Tuning the minimum optical phonon frequency of K2S (antifluorite) through the pressure

For K2S (antifluorite), the goal is a minimum optical phonon frequency of 161.29 cm⁻¹, with a tolerance of 2.00 cm⁻¹. The setting to vary is the pressure, and each run is a PBEsol calculation in Quantum ESPRESSO. The available runs cover 0, 1.5, 3 and 6 GPa and nothing in between.

At 0 GPa, the first calculation yields 128.26 cm⁻¹. The search began at one boundary of the settings, where the value proved too low. Moving to the only side left, it tries 1.5 GPa and finds 139.65 cm⁻¹. Treating the change between the last two runs as linear, we expect the target near 4.3 GPa. The run at 3 GPa, the nearest available, gives 149.38 cm⁻¹. A straight line through the last two runs reaches the target at about 4.8 GPa. The nearest available setting is 6 GPa, which gives 162.56 cm⁻¹. This lies close enough to the target to end the search.